Setting the biaxial strain in the (001) plane for a given volume per atom of TiNbGe4 (F222)

The question is at which biaxial strain in the (001) plane the volume per atom of TiNbGe4 (F222) reaches 15.21 Å³, within 0.05 Å³. It is answered by PBE calculations in GPAW 26.7.0. The runs are restricted to -4.5, -3, -1.5 and 0 %.

The search is started at 0 %, where 16.28 Å³ results.

It is known that stretching a crystal usually gives it more volume. With the current value too high, the search was therefore moved to −1.5 %, which gave 15.89 Å³.

The last two runs are joined by a straight line, which meets the target at about −4.1 %. The nearest setting, −4.5 %, gives 15.23 Å³.

The search ends at −4.5 %, where 15.23 Å³ is obtained, after three runs.